Target: a minimum direct gap of 1.513 eV, within 0.100 eV. Candidates: 8 crystals that contain selenium. Each is calculated in turn with GLLB-SC, using GPAW 26.7.0. The crystal structures were relaxed beforehand with PBEsol.

For all candidates, the mean atomic mass is already available:

| candidate | mean atomic mass (u) |
|---|---|
| Zn2SeS (Pmn2_1) | 60.4 |
| FePdAs2Se2 (P2_1) | 78.3 |
| MgZnSeS (R3m) | 50.2 |
| MgCdHgSe3 (P3m1) | 95.7 |
| CuSbSeO (R3m) | 70.1 |
| MgBeSe2 (P3m1) | 47.8 |
| Cd2Pb2SeS3 (P3m1) | 101.8 |
| TaCu3Se4 (P-43m) | 85.9 |

Since earlier results for crystals that contain selenium mostly pair a higher mean atomic mass with a smaller minimum direct gap, the search is guided by the mean atomic mass.

The first candidate is MgZnSeS. Its minimum direct gap comes out as 3.420 eV. The result is above the target. A higher mean atomic mass is needed, so FePdAs2Se2 (78.3 u) comes next and gives 0.849 eV. Drawing a straight line through the last two results gives a mean atomic mass of about 71.0 u. The closest remaining crystal is CuSbSeO, at 70.1 u, with 1.780 eV. After three runs, the search ends without a match. The results so far and the rule that guided the search put the wanted mean atomic mass between 70.1 u and 78.3 u, but no untried candidate falls in that range. The closest result was that of CuSbSeO, at 1.780 eV.